Tuning the density of MgZnSiGeO6 (R3) by biaxial strain in the (0001) plane

This entry determines, by rigid-ion Morse calculations in LAMMPS, the biaxial strain in the (0001) plane at which MgZnSiGeO6 (R3) attains a density of 5.230 g/cm³ within 0.020 g/cm³. Calculations can be done at -3, -1.5, 0, +1.5 and +3 % and at no other settings.

I start at 0 % and obtain 5.018 g/cm³.

Because stretching a crystal usually lowers its density, a value that is too low tells me which side to search. I choose -3 % and obtain 5.244 g/cm³.

This meets the target of 5.230 g/cm³ within the tolerance, so no further run is needed.